This section searches 12 crystals that contain tellurium for one with a band gap of 1.61 eV within 0.03 eV. Each candidate's band gap is calculated in turn with HSE06@PBE, using GPAW. Each structure had already been relaxed with r2SCAN, and these calculations were performed on the resulting geometries.

The table below lists the known mean atomic mass of each candidate.

```
candidate,structure,mean atomic mass (u)
AlAgTeS,I2_12_12_1,74
Cd10Te8SeS,Pm,113
In2HgTe4,I-4,134
Cs2K3AgTeO2,P-4m2,72
ZnCdTe2,Pmn2_1,108
Cd6TeS5,C2,80
ZnGa2Te4,I-4,102
Zn6TeSe3S2,P2,68
MgZn2TeSe2,Cmc2_1,73
Zn4Te3Se,I-42m,90
Cd3TeS2,Cmc2_1,88
KInTe2,I4/mcm,102
```

Earlier results for crystals that contain tellurium show that those with a higher mean atomic mass mostly have a smaller band gap, and this guides the choice of candidates. First to be calculated is KInTe2, with a band gap of 1.70 eV. Since the result is above the target, ZnCdTe2 is chosen next for its higher mean atomic mass of 108 u. Its result is 1.61 eV. This is the crystal that was sought, and the search ends here.